# Identifying a crystal of specified elastic constant C12 among crystals of three elements

Calculations with PET-MAD-S 1.6, performed in UPET 0.3.1 for one candidate at a time, are used to find which of 12 crystals of three elements has an elastic constant C12 of 225.88 GPa to within 6.00 GPa.

Earlier calculations provide the mean nearest-neighbour distance for every candidate, as given in the following table.

| candidate | structure | mean nearest-neighbour distance (Å) |
|---|---|---|
| Y3CF5 | P-62m | 2.289 |
| Mg2SeS | P3m1 | 2.492 |
| ZrHfN2 | P6_3/mmc | 2.258 |
| InAuS2 | P3m1 | 2.458 |
| RuWO4 | P-42_1m | 1.935 |
| Pb6As3P | R-3m | 2.954 |
| Cs2IF | P4/mbm | 3.159 |
| InB4N5 | R3m | 1.642 |
| Zr3W3Sb2 | R32 | 2.734 |
| La2Pd2Bi | P4/mbm | 2.931 |
| Zn4Te3Se | I-42m | 2.542 |
| Rb4PCl | P-6m2 | 3.357 |

For crystals of three elements, earlier results indicate that the elastic constant C12 is mostly lower where the mean nearest-neighbour distance is larger. This trend is used to choose the next candidate.

For Y3CF5, the first candidate, the elastic constant C12 comes out as 167.58 GPa. The value is below the target. A smaller mean nearest-neighbour distance is therefore sought, and RuWO4 (1.935 Å) is calculated next, giving 223.38 GPa. The search among the crystals is therefore complete, with this crystal meeting the target of 225.88 GPa.